## A target ionisation energy among films that contain gallium

Among 10 films that contain gallium, we search for one with an ionisation energy of 5.139 eV within 0.040 eV. Candidates are computed one by one using r2SCAN+rVV10 in VASP. Geometry relaxation had been carried out with PBE before these calculations.

Earlier calculations give the band gap of each candidate, as listed below.

<table>
<tr><th>candidate</th><th>crystal structure</th><th>film</th><th>band gap (eV)</th></tr>
<tr><td>Al5Ga3In2N10(11-20)</td><td>–</td><td>8 Å, In at the surface</td><td>1.56</td></tr>
<tr><td>Ga2SbP(11-20)</td><td>–</td><td>8 Å, Sb at the surface</td><td>1.48</td></tr>
<tr><td>AlGa2Sb2As(010)</td><td>Imm2</td><td>8.6 Å</td><td>0.95</td></tr>
<tr><td>Sc4Al3Ga2N9(10-10)</td><td>–</td><td>8 Å, Ga at the surface</td><td>0.24</td></tr>
<tr><td>GaAlN2(11-20)</td><td>P3m1</td><td>6.3 Å</td><td>2.54</td></tr>
<tr><td>AlGaAsN(11-20)</td><td>R3m</td><td>5.4 Å</td><td>0.51</td></tr>
<tr><td>GaN(10-10)</td><td>wurtzite</td><td>5.6 Å</td><td>2.08</td></tr>
<tr><td>AlGa2N3(11-20)</td><td>P3m1</td><td>6.4 Å</td><td>2.11</td></tr>
<tr><td>GaInSb2(11-20)</td><td>P3m1</td><td>9.1 Å</td><td>1.11</td></tr>
<tr><td>Ga3SbAs2(010)</td><td>Imm2</td><td>18.8 Å</td><td>0.63</td></tr>
</table>

Among films that contain gallium, a larger band gap has mostly gone with a higher ionisation energy in earlier results. The choice of candidates follows this trend. First in line is Ga3SbAs2(010), with an ionisation energy of 4.814 eV. A larger band gap is needed, and GaInSb2(11-20) (1.11 eV) is calculated next, returning 4.992 eV. A straight line through the last two results puts the target at a band gap of about 1.51 eV. Closest among those left is Ga2SbP(11-20) (1.48 eV), which gives 5.217 eV. Combining the completed calculations with the search criterion places the band gap of the sought crystal between 1.11 eV and 1.48 eV. None of the untested candidates lies within this window. Among the crystals computed so far, Ga2SbP(11-20) came closest, with 5.217 eV.